### SiO2 (P3_221): solving for the thickness of a film with (0001) faces that yields a given band gap

We want to find the thickness of a film with (0001) faces at which SiO2 (P3_221) has a band gap of 5.638 eV, give or take 0.008 eV. The runs use HSE06@PBE in GPAW. The structures used here were relaxed beforehand with r2SCAN. Only the following settings are available for runs: 7.3, 9.1, 10.9 and 12.7 Å.

The first run, at 10.9 Å, gives 5.771 eV. This is too high. To find out which way the value moves, we make a second run at 12.7 Å and get 5.801 eV. Wrong direction. On the other side, at 7.3 Å, the run gives 5.633 eV. This meets the target within the tolerance. The search took three runs in total.